Calculations with SevenNet-0 in SevenNet are made, candidate by candidate, to find which of 12 crystals of space group Cmmm reaches a maximum zone-centre phonon frequency without LO shift of 720.5 cm⁻¹ within 20.0 cm⁻¹. The mean nearest-neighbour distance of each candidate is known from earlier calculations and is listed below.

```json
[
  {"candidate": "CoAg3", "mean nearest-neighbour distance (Å)": 2.65},
  {"candidate": "InCuF4", "mean nearest-neighbour distance (Å)": 2.14},
  {"candidate": "TaNb3O8", "mean nearest-neighbour distance (Å)": 2.03},
  {"candidate": "CdSn2Pb3Te6", "mean nearest-neighbour distance (Å)": 3.14},
  {"candidate": "Bi4TeSO4", "mean nearest-neighbour distance (Å)": 2.55},
  {"candidate": "Sr2Cl2O", "mean nearest-neighbour distance (Å)": 2.72},
  {"candidate": "Re2MoO9", "mean nearest-neighbour distance (Å)": 1.90},
  {"candidate": "Nb2IrRuO8", "mean nearest-neighbour distance (Å)": 2.03},
  {"candidate": "Ni2PtRu3", "mean nearest-neighbour distance (Å)": 2.59},
  {"candidate": "ZrTiO4", "mean nearest-neighbour distance (Å)": 2.01},
  {"candidate": "Ba2Br2O", "mean nearest-neighbour distance (Å)": 2.97},
  {"candidate": "HfNbO4", "mean nearest-neighbour distance (Å)": 2.08}
]
```

A trend is known from earlier results for crystals of space group Cmmm: a larger mean nearest-neighbour distance mostly goes with a lower maximum zone-centre phonon frequency without LO shift. It is applied here to guide the choice.

1. A value of 224.9 cm⁻¹ is calculated for the first candidate, Ni2PtRu3.
2. As the last value lies below the target, Re2MoO9, with a smaller mean nearest-neighbour distance of 1.90 Å, follows. It yields 728.3 cm⁻¹.

The target of 720.5 cm⁻¹ is met, so this is the crystal that was looked for.